For Pb5SeS4 (I4/mmm), we look for the pressure that brings the density to 7.81 g/cm³, to within 0.03 g/cm³, using r2SCAN calculations in VASP 6.6.1. The available settings are limited to 0, 1.5, 3, 4.5 and 6 GPa.

We start at 0 GPa, which gives 7.64 g/cm³. The current value is too low. It is known that pressure raises the density, so 3 GPa is the sensible next setting. It gives 8.00 g/cm³.

The last two runs, joined by a straight line, suggest about 1.4 GPa. At 1.5 GPa, the nearest setting on offer, the result is 7.83 g/cm³. Close enough to 7.81 g/cm³, so no further runs are needed.